For Li2S (antifluorite), the biaxial strain in the (001) plane was sought at which the in-plane stress equalled 1.03 GPa to within 0.20 GPa. The runs used MS2 in GPAW. Runs were possible only at the following settings: -2, -1, +1 and +2 %.

At +2 %, the first run gave 1.95 GPa.

The run left the value too high. As more stretching needs more tensile stress, the setting was moved to +1 %, and the result was 1.00 GPa. The result lay close enough to the target of 1.03 GPa, so the search stopped here.